Tuning the density of HfOs (CsCl type) by biaxial strain in the (111) plane

The question was at which biaxial strain in the (111) plane the density of HfOs (CsCl type) reached 17.676 g/cm³, within 0.040 g/cm³. I answered it with calculations using PBE in VASP. Runs were possible at -2, -1, 0, +1 and +2 % and at no other settings.

At 0 %, the first result was 17.762 g/cm³.

Since stretching a crystal usually lowers its density and the current value was too high, the next run went to +2 %. That run gave 17.340 g/cm³.

Between 0 % and +2 % the result crossed the target, so I picked +1 % in that range. The result was 17.556 g/cm³.

I stopped once it was clear that no setting would work. 0 % and +1 % are neighbours, and their results enclosed 17.676 g/cm³, but neither came within the tolerance. A straight line through the two results crosses the target at about +0.4 %. The closest actual result was 17.762 g/cm³, for 0 %.